The question is which of 10 crystals of three elements has a minimum direct gap of 2.862 eV, within 0.100 eV. We calculate the minimum direct gap one candidate at a time, with mBJ in VASP. The crystal structures were relaxed beforehand with HSE06.

The table below lists the known mean atomic mass of each candidate.

<table>
<tr><th>candidate</th><th>structure</th><th>mean atomic mass (u)</th></tr>
<tr><td>LaAuO2</td><td>Pnnm</td><td>91.97</td></tr>
<tr><td>CaZrO3</td><td>I4/mcm</td><td>35.86</td></tr>
<tr><td>Zr3TiO8</td><td>I-42m</td><td>37.46</td></tr>
<tr><td>SrZrO3</td><td>I4/mcm</td><td>45.37</td></tr>
<tr><td>Mg5CdO6</td><td>P-6m2</td><td>27.49</td></tr>
<tr><td>Pb2Bi2O7</td><td>Fd-3m</td><td>85.85</td></tr>
<tr><td>CaSi2O5</td><td>C2/c</td><td>22.03</td></tr>
<tr><td>ZrZnO3</td><td>I4/mcm</td><td>40.92</td></tr>
<tr><td>CdPb4Te5</td><td>C2/m</td><td>157.92</td></tr>
<tr><td>Ga2TeSe</td><td>Ima2</td><td>86.50</td></tr>
</table>

Earlier results for crystals of three elements show that those with a higher mean atomic mass mostly have a smaller minimum direct gap, and this guides the choice. For Mg5CdO6, the first candidate, the minimum direct gap is 3.435 eV. That is too high, so we turn to a crystal with a higher mean atomic mass: ZrZnO3, whose mean atomic mass is 40.92 u. It gives 2.889 eV. This is the crystal we were looking for, and the search ends here.